The aim is to find, among 8 crystals of space group Fm-3m that contain oxygen, one with an elastic constant C12 of 123.1 GPa, give or take 3.0 GPa. Candidates are calculated one by one with rigid-ion Morse in LAMMPS. The table below shows each candidate's volume per atom, as found in earlier calculations.

| candidate | volume per atom (Å³) |
|---|---|
| Sr6GeO8 | 16.976 |
| Ba6GeO8 | 20.222 |
| Ba2TiSnO6 | 13.399 |
| Ca6GeO8 | 13.923 |
| BaCaSn2O6 | 13.524 |
| Sr2TiGeO6 | 11.635 |
| Ba2ZrSnO6 | 14.395 |
| Sr2TiSnO6 | 12.735 |

Earlier results for crystals of space group Fm-3m that contain oxygen show that those with a larger volume per atom mostly have a lower elastic constant C12, which helps guide the choice.

We start with Ba2ZrSnO6. Its elastic constant C12 comes out at 94.4 GPa.

Too low, so the next pick has a smaller volume per atom. That is Sr2TiSnO6, at 12.735 Å³, and it comes out at 110.4 GPa.

Below target. Next is Sr2TiGeO6, chosen for its smaller volume per atom (11.635 Å³), and it gives 141.0 GPa.

The results so far, together with the search rule, narrow the wanted volume per atom to between 11.635 Å³ and 12.735 Å³. Unfortunately, no candidate left to try falls there, so the search ends here. The closest value we saw was 110.4 GPa, for Sr2TiSnO6.